# Search over biaxial strain in the (0001) plane for a target density in MgZn2Cd3Te6 (P3m1)

Using SevenNet-l3i5+D3(BJ) in SevenNet, the biaxial strain in the (0001) plane is varied until the density of MgZn2Cd3Te6 (P3m1) lies within 0.010 g/cm³ of 5.316 g/cm³. Only the settings -2, -1, 0, +1 and +2 % were available for the runs.

Starting at 0 %, the calculation gives 5.382 g/cm³. It is known that stretching a crystal usually lowers its density. With the current value too high, this points to +1 %, and the result there is 5.315 g/cm³. Here the target of 5.316 g/cm³ is met within the tolerance, after two runs in total.